### Searching point defects in crystals that contain selenium for a set change in volume per atom

Which of 12 point defects in crystals that contain selenium had a change in volume per atom of 7.047 %, within 0.300 %? We calculated one candidate after another with r2SCAN+D3(BJ) in GPAW 26.7.0. The distance to the site's neighbours of each candidate was known from earlier calculations:

\begin{tabular}{lrrr}
\hline
candidate & crystal structure & defect & mean distance to neighbours (Å) \\
\hline
WMo3Se4S4 & R3m & Sb-doped, cell of 24 atoms & 2.7341 \\
TiSnSeS3 & P3m1 & Bi-doped, cell of 24 atoms & 2.9749 \\
Sb2Se3 & Pnma & 8.33\% As & 2.6965 \\
WMoSe2S2 & P3m1 & 25\% Sb & 2.8698 \\
HfSeS & P-3m1 & 12.5\% P & 2.5598 \\
NbMoSe4 & P-6m2 & 6.25\% Bi & 2.8676 \\
Mo2TeSe3 & P3m1 & 12.5\% Ta & 2.5650 \\
CdHg5SeS5 & P3m1 & 20\% Bi & 2.8882 \\
ZrSn3Se8 & P-3m1 & 12.5\% I & 3.0627 \\
Ga4Se3S & Pm & Br-doped, cell of 32 atoms & 2.6365 \\
GaInSe2 & P6\_3mc & 25\% P, −1.5\% biaxial strain in the (0001) plane & 2.3010 \\
TiSnSe4 & P3m1 & As-doped, cell of 24 atoms & 2.5562 \\
\hline
\end{tabular}

Among point defects in crystals that contain selenium, earlier results had shown that the change in volume per atom was mostly larger where the distance to the site's neighbours was larger. We used this to pick candidates.

The search began with HfSeS with 12.5% P, at -1.528 %. To bring the value up, we picked ZrSn3Se8 with 12.5% I, with a larger distance to the site's neighbours of 3.0627 Å, and obtained 7.174 %. This was the crystal the search had been looking for, found after two runs.